Among 11 crystals of three elements, which one has a minimum direct gap of 5.0 eV (within 0.2 eV)? We compute candidates singly with HSE06 in the unnamed code. All structures were relaxed with PBEsol before these calculations.

The table below lists the known mean atomic mass of each candidate.

| candidate | structure | mean atomic mass (u) |
|---|---|---|
| ZrTiO4 | P2/c | 33.8 |
| HfTiO4 | P2/c | 48.4 |
| InTlTe2 | I4/mcm | 143.6 |
| ZrHfO4 | P4/mmm | 55.6 |
| BaTiO3 | cubic perovskite | 46.6 |
| In2AsP | P3m1 | 83.9 |
| Mg2ZnO3 | P-3m1 | 27.0 |
| Hf2TiO6 | C222 | 55.6 |
| AlBiO3 | R3c | 56.8 |
| GaIn4As5 | R3m | 90.4 |
| Al6GaP7 | R3m | 32.0 |

We let earlier results guide the choice: for crystals of three elements, the minimum direct gap is mostly smaller where the mean atomic mass is higher.

First we compute Al6GaP7 and find a minimum direct gap of 3.1 eV.

That is too low, so we take a crystal with a lower mean atomic mass: Mg2ZnO3, with 27.0 u. It gives 5.1 eV.

This meets the target 5.0 eV, so this crystal is the one we look for. The search ends after two runs.